Finding a crystal with a given ionisation energy among films that contain scandium

The candidates are 12 films that contain scandium. The goal is an ionisation energy of 5.72 eV, within 0.10 eV. We calculate the ionisation energy of one candidate after another, with PBEsol in GPAW.

We already have the band gap of each candidate from earlier calculations. They are listed below.

| candidate | crystal structure | film | band gap (eV) |
|---|---|---|---|
| Sc2Si2O7(110) | C2/m | 5.1 Å | 3.727 |
| ScInO3(11-20) | R3m | 3.4 Å | 2.158 |
| CuScO2(11-20) | P6_3/mmc | 4.8 Å | 2.032 |
| ScInN2(010) | Pmmn | 9.1 Å | 1.403 |
| LiScS2(11-20) | P-6m2 | 8.7 Å | 1.509 |
| Sc2GaN3(10-10) | P-3m1 | 8.1 Å | 0.788 |
| Sc2O3(0001) | R-3c | 9.4 Å | 4.120 |
| YSc2In2N5(010) | Immm | 4.7 Å | 0.960 |
| Cs2NaScI6(110) | Fm-3m | 16.8 Å | 2.145 |
| Sc2TiSiO7(010) | Cm | 8.7 Å | 3.874 |
| Y2ScInN4(110) | P4mm | 9.5 Å | 1.089 |
| ScBN2(11-20) | P3m1 | 9.1 Å | 1.117 |

Earlier results for films that contain scandium help here. In these, the ionisation energy is mostly higher when the band gap is larger.

1. Start with Y2ScInN4(110). The result is 3.53 eV.
2. The value is too low. A larger band gap should help, so we try ScInO3(11-20) (2.158 eV). It gives 5.74 eV.

So this is the crystal we wanted. It meets 5.72 eV.